Setting biaxial strain in the (001) plane to reach a chosen energy of the first bright exciton in ZrGeO4 (I4_1/a)

The energy of the first bright exciton of ZrGeO4 (I4_1/a) is to be brought to 5.625 eV, within 0.010 eV, by adjusting the biaxial strain in the (001) plane. All runs use HSE06+BSE in VASP. The geometries were not optimised in these runs but taken from relaxations performed with HSE06. Calculations are available only at the following settings: -1.5, -0.75, 0 and +0.75 %.

The first run, at 0 %, gives 5.452 eV. A second run is needed to find the direction, the first value being too low. It is made at -0.75 % and gives 5.542 eV. The straight line through the previous two results meets the target at about -1.44 %. Taking the nearest available setting, -1.5 %, the value obtained is 5.625 eV. This lies within the tolerance, and the search ends here.